**Which pressure gives CsBr (CsCl type) the wanted mean nearest-neighbour distance**

The question is at which pressure the mean nearest-neighbour distance of CsBr (CsCl type) reaches 3.5479 Å, within 0.0200 Å. I answered it with PBEsol calculations in VASP. Runs are possible only at 0, 2, 4 and 8 GPa.

At 0 GPa, the first run gives 3.6778 Å. The value so far is too high. Since pressure usually brings the atoms closer together, the next run was 4 GPa, which gave 3.4827 Å. From a straight line through the last two points, the target falls at about 2.7 GPa. At 2 GPa, the nearest setting, the result is 3.5602 Å. The result is within the tolerance. The search is finished after three runs.